Which thickness of a film with (010) faces gives ZnBe2CdTe3Se (Cm) a mean nearest-neighbour distance of 2.3715 Å, to within 0.0002 Å? Calculations with PBEsol in the unnamed code are used to find out. Consider only 4.1, 6.2, 8.2 and 10.3 Å, since runs at any other setting are not possible here.

At 4.1 Å, the calculation yields 2.3335 Å. At the outermost setting the value is too low. The remaining candidates all lie on one side, and the next is 8.2 Å. This run gives 2.3715 Å. The result is within the tolerance of the target value, so no further run is needed. The search took two runs.